Goal: find the biaxial strain in the (001) plane at which Al2CdSe4 (I-4) has a volume per atom of 25.114 Å³, give or take 0.020 Å³. Method: PBEsol in VASP 6.6.1. For this check, the available settings are -0.8, 0, +0.8 and +1.6 %, so the answer has to come from one of those.

Starting at +0.8 % gives 25.459 Å³.

The value so far is too high. Since stretching a crystal usually gives it more volume, the next run goes to 0 %, which gives 25.297 Å³.

A linear estimate gives about -0.90 %. The closest available setting is -0.8 %, with 25.127 Å³.

That is within the tolerance, so the search stops here.